Picking one of the crystals of space group P6_3/mmc by its volume per atom

The search runs over 9 crystals of space group P6_3/mmc. The target volume per atom is 21.25 Å³, within 0.60 Å³. One candidate at a time gets a PBEsol calculation in GPAW.

Each candidate comes with a known mean atomic mass. The table shows these values.

| candidate | mean atomic mass (u) |
|---|---|
| Pb2Bi | 208 |
| AlCuO2 | 31 |
| CuBr | 72 |
| Ta2NbN3 | 83 |
| TaPbS2 | 113 |
| Al5Co2 | 36 |
| AlBiO3 | 57 |
| AlAgO2 | 42 |
| MgTl3 | 159 |

We can lean on earlier results for crystals of space group P6_3/mmc. In those, the volume per atom is mostly larger where the mean atomic mass is higher. So we pick candidates with that in mind.

First up is Ta2NbN3, which gives 10.60 Å³. That is too low. So we want a crystal whose mean atomic mass is higher. We take MgTl3, with a mean atomic mass of 159 u. It gives 26.21 Å³. The result is too high, so the next mean atomic mass should be lower. TaPbS2 has 113 u. It gives 21.19 Å³. This meets 21.25 Å³ within the tolerance. So the search has found its crystal.